### Which of the crystals of the CsCl type has the wanted elastic constant C12

Among 11 crystals of the CsCl type, the question is which has an elastic constant C12 of 120 GPa, within 5 GPa. To answer it, candidates are calculated in turn with LDA in CP2K 2026.2. For each candidate, the mean nearest-neighbour distance is already known from previous calculations:

```
candidate  mean nearest-neighbour distance (Å)
GaCo                                      2.44
LaZn                                      3.18
ScCd                                      2.98
CaCd                                      3.22
InNi                                      2.66
YZn                                       3.01
AlNi                                      2.44
ZnAg                                      2.68
NiSn                                      2.70
CdAg                                      2.84
CoGe                                      2.47
```

Within crystals of the CsCl type, the elastic constant C12 has mostly been lower where the mean nearest-neighbour distance is larger, according to earlier results. This rule, limited to crystals of the CsCl type, steers the choice of candidates. The first candidate is CaCd, with an elastic constant C12 of 32 GPa. The result falls short, and the next choice is NiSn, whose mean nearest-neighbour distance of 2.70 Å is smaller. It yields 120 GPa. The search ends with this crystal, after two runs.